The lattice parameter c of LaBr3 (P6_3/m) should reach 4.544 Å, within 0.001 Å. The pressure needed for this is found from PET-MAD-S 1.6 calculations in UPET 0.3.1. Calculations are available only at the following settings: 0, 1, 2 and 3 GPa.

The run at 0 GPa comes first and gives 4.567 Å.

It is known that pressure usually shortens the lattice parameters. As the value is too high, the search moves to 1 GPa and obtains 4.559 Å.

By a linear estimate, the target lies at about 2.9 GPa. The next run uses the nearest available setting, 3 GPa, and gives 4.544 Å.

The value falls inside the tolerance around the target, 4.544 Å, and the search ends.